Selection by Young's modulus from crystals that contain tellurium

Among 11 crystals that contain tellurium, which one has a Young's modulus of 78 GPa to within 2 GPa? I find out by calculating candidates one by one with PET-OMat-S, in UPET 0.3.1.

From earlier calculations, the candidates have the volumes per atom shown here.

```
candidate,structure,volume per atom (Å³)
Ta3Te5Se,Cm,25.6
ZnInAsTe,R3m,29.7
Li2AlGaTe4,I-4,30.7
Hg2TeSe,P-4m2,33.9
Al3AgAsPTe2,I2_12_12_1,26.4
Zn2HgTe3,P1,28.6
K4MnZnTe4,I222,37.1
Cu3TeSe,Pm,18.4
Zn4TeSe2S,Pm,24.2
NiCuTeSe,R3m,17.8
Al4TeSeS2,Pm,27.0
```

I choose candidates with the help of earlier results for crystals that contain tellurium: in these, the volume per atom and the Young's modulus mostly move in opposite directions, so a larger volume per atom points to a lower Young's modulus. For Zn2HgTe3, the first candidate, the result is 46 GPa. To bring the value up I take Cu3TeSe, whose volume per atom of 18.4 Å³ is smaller. It yields 33 GPa. Contrary to the rule of thumb, Cu3TeSe lands further from the target. The volume per atom evidently does not decide everything, and the search goes on. Since the result lies below the target, I choose a candidate with a smaller volume per atom. It is NiCuTeSe (17.8 Å³), and the result is 78 GPa. With this result the crystal matches the target, and I stop.